Among 13 crystals that contain sulfur, which has a density of 7.39 g/cm³, within 0.10 g/cm³? We calculate the density for one candidate after another with PET-MAD-S 1.6+D3(BJ) in UPET.

For all candidates, the mean atomic mass is available beforehand:

```
candidate      structure  mean atomic mass (u)
GaInS3            Cmc2_1                 56.14
ZnS          zinc blende                 48.72
MgZn3S4             P3m1                 43.59
Ca4SeS3            Pm-3m                 41.93
Ga4Se3S            P-6m2                 68.48
AlAuSeS               Cc                 83.75
BiSbS3               R3m                 85.38
Sr2SeSO2              Cc                 53.04
GaInS3                Cm                 56.14
Zn2GeSe2S2         P-42m                 60.78
TiSn3Se6S2          P3m1                 78.50
Bi6Te3Se4S2          P-1                134.45
Pt3SnS8            P-3m1                 80.04
```

Earlier results for crystals that contain sulfur show that those with a higher mean atomic mass mostly have a higher density. This guides the choice of the next candidate.

The first candidate is MgZn3S4. Its density comes out as 3.61 g/cm³. The result is below target, so a higher mean atomic mass is called for. Bi6Te3Se4S2 has 134.45 u and comes out at 7.41 g/cm³. Bi6Te3Se4S2 meets the target with 7.41 g/cm³. The search took two runs.